GaB3P2N2 (Amm2): which pressure gives a volume per atom of 10.13 Å³, to within 0.02 Å³? Calculations with PBEsol in Quantum ESPRESSO 7.5 should answer this. Only 0, 1.5, 3 and 4.5 GPa can be run, and nothing else is available.

Began at 0 GPa and got 10.34 Å³. As the value is too high and pressure lowers the volume per atom, the search moves to 1.5 GPa. This gives 10.25 Å³.

A straight line through the last two runs reaches the target at about 3.5 GPa. Nearest available setting is 3 GPa, which gives 10.16 Å³. Not there yet, though the trend is right. The run at 4.5 GPa gives 10.08 Å³. Between 3 GPa and 4.5 GPa there is no further setting, and the target of 10.13 Å³ sits between them. Neither result is within tolerance. Nearest: 3 GPa, giving 10.16 Å³. Interpolating linearly gives about 3.6 GPa.